Search for a target density of states near the Fermi level among crystals that contain titanium

Which of 11 crystals that contain titanium has a density of states near the Fermi level of 0.298 states/eV per atom, within 0.020 states/eV per atom? To answer this, the density of states near the Fermi level is calculated for one candidate at a time with r2SCAN+SOC in the unnamed plane-wave code. Before these calculations, all structures had been relaxed using PBEsol.

Known values of the mean atomic mass for all candidates appear in the table below.

| candidate | structure | mean atomic mass (u) |
|---|---|---|
| TiPt | Pmma | 121.5 |
| TiTaSi4 | Amm2 | 56.9 |
| HfTiCN | R3m | 63.1 |
| HfTi2N3 | P-3m1 | 52.7 |
| TiAlRu2 | Heusler | 69.2 |
| HfTiC | Cmmm | 79.5 |
| HfTi3Si3Ge | Pm | 59.9 |
| TiNbRu2 | P4/mmm | 85.7 |
| TiTaWC3 | I4mm | 74.8 |
| ZrTiSi2 | Pmn2_1 | 48.8 |
| Hf2TiNbSi4 | Pm | 76.3 |

Guided by earlier results for crystals that contain titanium, in which a higher mean atomic mass mostly came with a higher density of states near the Fermi level, the search picks its candidates accordingly. As a starting point, TiPt is calculated, giving a density of states near the Fermi level of 0.816 states/eV per atom. Since the result exceeds the target, the next candidate is TiTaWC3, with a lower mean atomic mass of 74.8 u. Its result is 0.292 states/eV per atom. With this value inside the tolerance, the search is complete after two runs.